Which of 11 boron-doped crystals that contain carbon has a substitution energy of 1.723 eV, within 0.100 eV? The substitution energy is calculated for one candidate at a time. The calculations use MACE-MPA-0 in MACE 0.3.16.

The table below shows the change in volume per atom for each candidate. These values come from earlier calculations.

| candidate | crystal structure | defect | change in volume (%) |
|---|---|---|---|
| Si8Ge3C5 | P-4 | B-doped, cell of 32 atoms | 0.7 |
| SiC | wurtzite | B-doped, cell of 36 atoms | 0.9 |
| Si3GeC | Cm | B-doped, cell of 30 atoms | 0.9 |
| Ta2GaC | P6_3/mmc | B-doped, cell of 32 atoms | 0.6 |
| Si3GeSn2C4 | P3m1 | B-doped, cell of 40 atoms | 0.1 |
| Zr2Hf2CN3 | R-3m | B-doped, cell of 32 atoms | 1.2 |
| MoSi3C4 | P3m1 | B-doped, cell of 32 atoms | 1.1 |
| HfSiC2 | R3m | B-doped, cell of 28 atoms | −3.4 |
| Ti4C3N | R-3m | B-doped, cell of 32 atoms | 1.2 |
| SiC2N4 | Pn-3m | B-doped, cell of 28 atoms | 1.0 |
| HfSi4C5 | I-4 | B-doped, cell of 40 atoms | 0.5 |

The choice is guided by earlier results. In boron-doped crystals that contain carbon, the change in volume per atom and the substitution energy mostly rise together. A larger change in volume per atom points to a higher substitution energy.

1. First comes B-doped HfSi4C5. Its result is 1.343 eV.
2. The value falls short. So the search moves to a larger change in volume per atom. Next is B-doped SiC, with 0.9 %. It yields 1.660 eV.

This is the crystal we were looking for.